**Screening crystals that contain bismuth for a target effective hole mass**

The aim is to find, among 13 crystals that contain bismuth, one with an effective hole mass of 0.899 mₑ, to within 0.060 mₑ. The effective hole mass is calculated with PBEsol in VASP, one candidate at a time.

The band gap of each candidate, from earlier calculations, is listed below.

| candidate | structure | band gap (eV) |
|---|---|---|
| KZr2BiO6 | Amm2 | 3.414 |
| Ca12BiSb3P2O3 | Fmm2 | 0.949 |
| Cs2AgBiI2Br4 | I4/mmm | 0.814 |
| Al12BiSb4AsP6 | Cm | 0.455 |
| Sc3BiO6 | R-3 | 3.005 |
| AgAu3Bi4O8 | Imm2 | 0.973 |
| LiBiSe2 | R-3m | 0.900 |
| TaBi2AsO8 | P2/c | 3.246 |
| Ba4BiPO | I4mm | 0.467 |
| KHf2BiO6 | Amm2 | 3.517 |
| Li2TlBiCl6 | Fm-3m | 1.406 |
| GaBiO3 | R-3c | 2.428 |
| RbBiO2 | R-3m | 0.761 |

The choice is guided by earlier results for crystals that contain bismuth: where the band gap is larger, the effective hole mass is mostly larger too.

Starting with Al12BiSb4AsP6, the calculated effective hole mass is 0.224 mₑ.

The last result is too low, so a crystal with a larger band gap comes next: Li2TlBiCl6, at 1.406 eV. It gives 0.161 mₑ.

Against the rule of thumb, Li2TlBiCl6 lands further from the target. The band gap alone does not decide the outcome, and the search goes on. As the value is below the target, Sc3BiO6 is chosen next for its larger band gap of 3.005 eV. It yields 1.415 mₑ.

A straight line through the last two results puts the target at a band gap of about 2.347 eV. Of those left, GaBiO3 comes nearest (2.428 eV) and gives 0.931 mₑ.

The result is close enough to the target, and the search among crystals stops here.